## The strain along [110] under uniaxial stress needed for a given density of GeSn (I-4m2)

The aim is to find the strain along [110] under uniaxial stress that brings the density of GeSn (I-4m2) to 6.83 g/cm³, to within 0.01 g/cm³. Each run is a calculation with PET-MAD-S 1.6 in UPET 0.3.1. Calculations are available only at -1, 0, +1 and +2 %.

The search begins at +1 %, which gives 6.76 g/cm³. So far the value is too low. It is known that stretching a crystal usually lowers its density, and this points to 0 % as the next setting. The calculation there gives 6.79 g/cm³.

A linear estimate from the two latest runs gives about -1.3 %. Running at -1 %, the closest available setting, yields 6.83 g/cm³. That is close enough to the target of 6.83 g/cm³, and the search stops here.

The following table gives every run mentioned above, listed in the order they were made.

\begin{tabular}{lr}
\hline
strain (\%) & density (g/cm³) \\
\hline
1 & 6.76 \\
0 & 6.79 \\
-1 & 6.83 \\
\hline
\end{tabular}